Goal: a pressure of 0.3 GPa (tolerance 0.1 GPa) for Ca (Pm-3m), by adjusting the volume per atom. Method: BLYP in VASP. The available settings are limited to 40.083, 41.905, 43.726, 45.549, 47.371, 49.193 and 51.015 Å³, and I have no runs at any other value.

Starting point: 41.905 Å³, result 0.7 GPa.
So far the result is too high. It is known that a smaller volume means a higher pressure. On that basis I continued with 43.726 Å³, which gave 0.3 GPa.
The result lies within the tolerance of the target, so no further runs are needed.